# Finding the strain along [110] under uniaxial stress that gives AlP (zinc blende) a desired minimum direct gap

At which strain along [110] under uniaxial stress does the minimum direct gap of AlP (zinc blende) come to 2.880 eV, within 0.020 eV? We settle this by calculations with PBE in the unnamed plane-wave code. Calculations are available only at the following settings: 0, +1.2, +2.4 and +3.6 %.

We begin at +1.2 % and obtain 2.992 eV. Being above the target, this result calls for a second run to find the trend. At +3.6 % we obtain 2.776 eV.

Drawing a straight line through the two most recent results, the target lies at roughly +2.4 %. At the nearest setting, +2.4 %, the result is 2.888 eV. Since this agrees with 2.880 eV within the tolerance, the search is complete after three runs.